## Which of the crystals of space group R-3m has the minimum direct gap we need

The question was which of 8 crystals of space group R-3m has a minimum direct gap of 0.6 eV, to within 0.1 eV. I calculated the minimum direct gap for one candidate at a time with TPSS in VASP 6.6.1. These calculations start from structures relaxed earlier with PBEsol.

The table below lists each candidate together with its mean atomic mass, known beforehand.

| candidate | mean atomic mass (u) |
|---|---|
| Y2ScAlN4 | 38.2 |
| Y2ScInN4 | 49.2 |
| YbPbSe2 | 134.5 |
| Sc3InN4 | 38.2 |
| RbLaS2 | 72.1 |
| Na3Li2F5 | 17.8 |
| Pb2TeS | 143.5 |
| Y2ScGaN4 | 43.6 |

For crystals of space group R-3m, previous results suggest that where the mean atomic mass is higher, the minimum direct gap is mostly smaller. I let that guide the search. The first candidate was Y2ScGaN4, with a minimum direct gap of 1.4 eV. Being above the target, this pointed towards a higher mean atomic mass, so I took RbLaS2 next, with a mean atomic mass of 72.1 u, and got 2.9 eV. The result for RbLaS2 moved away from the target, against the rule of thumb, so the mean atomic mass is clearly not all that counts. Since the result is above the target, I picked YbPbSe2, whose mean atomic mass is higher, at 134.5 u. It came out at 1.3 eV. With the result too high, I turned to Pb2TeS, which has a higher mean atomic mass (143.5 u), and obtained 0.6 eV. This crystal fits the target, so no further candidates needed checking.